At which share of Au replaced by Pd does the density of Au (fcc) reach 17.5 g/cm³, within 0.4 g/cm³? I answer this with EAM calculations in LAMMPS. The available settings are 0, 25, 50, 75 and 100 %. I cannot run the calculation at any other value.

My first run is at 100 % and gives 12.0 g/cm³. Because the first run, at the end of the range, gave a value that was too low, I could only move in one direction. I chose 50 % and obtained 15.9 g/cm³. The straight line through the last two results crosses the target at about 29 %. At the nearest setting, 25 %, I get 17.7 g/cm³. So the answer is 25 %, with 17.7 g/cm³, found in three runs.

For reference, here are all the runs from this workflow in the order in which they were carried out.

```
share replaced (%)	density (g/cm³)
100	12.0
50	15.9
25	17.7
```